The aim was to find, among 14 crystals of space group R3m, one whose band gap is 1.614 eV to within 0.080 eV. I used PBE in CP2K 2026.2 and calculated one candidate at a time. All calculations start from structures that I relaxed earlier with LDA. Below, each candidate is listed with its known mean atomic mass.

```
candidate    mean atomic mass (u)
Al2Ga2In3P7                  53.9
CaSnO3                       41.4
Al5SbAs3P                    51.2
In4As3N                      87.3
HfSi4GeN8                    34.0
Zn5Se2S3                     58.1
Ga2In2As3P                   78.1
K2TaNbO6                     44.8
Ga4Sb2AsN                    76.4
Al2Ga3As2P3                  50.6
HgPbTeS                     141.9
Mg2SeS                       39.9
In2PN                        68.7
ZnHgTeS                     106.4
```

I relied on a trend seen in earlier results for crystals of space group R3m: where the mean atomic mass is higher, the band gap mostly falls.

1. A first run for HgPbTeS gives 0.158 eV.
2. That is too low, so I turned next to a crystal with a lower mean atomic mass: In4As3N, whose mean atomic mass is 87.3 u. It gives 0.000 eV.
3. The rule of thumb failed for In4As3N, whose result moved away from the target. The mean atomic mass is not the only factor, so I went on with the search. Since the result is too low, the next candidate has a lower mean atomic mass. I chose HfSi4GeN8 (34.0 u), which gives 1.584 eV.

This crystal meets the target of 1.614 eV, and I ended the search here.